## A wanted maximum zone-centre phonon frequency without LO shift among crystals of the NiAs type that contain tin: search notes

Aim: find which of 8 crystals of the NiAs type that contain tin reaches a maximum zone-centre phonon frequency without LO shift of 216 cm⁻¹, give or take 3 cm⁻¹. Method PET-OMAD-S, program UPET, one crystal at a time.

Known mean atomic mass of each candidate:

```
candidate  mean atomic mass (u)
RhSn                      110.8
TiSn                       83.3
AuSn                      157.8
AgSn                      113.3
PdSn                      112.6
CuSn                       91.1
GeSn                       95.7
PtSn                      156.9
```

In earlier results for crystals of the NiAs type that contain tin, mean atomic masses and maximum zone-centre phonon frequencies without LO shift mostly move in opposite directions, a higher mean atomic mass with a lower maximum zone-centre phonon frequency without LO shift. That guides which candidate I try. The first crystal I calculate is TiSn, with a maximum zone-centre phonon frequency without LO shift of 273 cm⁻¹. Too high. I switch to a higher mean atomic mass, choosing PdSn at 112.6 u: 218 cm⁻¹. The search ends with PdSn at 218 cm⁻¹, in two runs.